### Picking one of the crystals that contain magnesium by its electronic permittivity

Here we search among crystals. There are 11 crystals that contain magnesium to choose from. We want an electronic permittivity of 3.163 (within 0.100). Each calculation uses VASP 6.6.1 with LDA and covers one candidate.

We already know the minimum direct gap of every candidate from earlier calculations. Here they are.

```
candidate         minimum direct gap (eV)
MgF2 (fluorite)                     7.220
MgZrInIr (F-43m)                    1.318
MgZnO2 (R3m)                        1.514
MgSiO3 (C2/m)                       4.995
MgHf2ZnO6 (R3)                      4.650
MgZnSe2 (R3m)                       1.582
Mg4TeSe2S (Amm2)                    1.629
MgO (rock salt)                     5.037
Mg2ZnO3 (P-3m1)                     3.433
MgZnSi2O6 (R3)                      5.000
Mg2TeS (P3m1)                       1.421
```

We can use a trend seen in crystals that contain magnesium. Those with a larger minimum direct gap mostly have a lower electronic permittivity.

Candidate one is MgHf2ZnO6, with a result of 4.333. Since the value exceeds the target, the next candidate should have a larger minimum direct gap. This is MgO, at 5.037 eV, which yields 3.098. So this is the crystal that matches the target of 3.163. The search ends.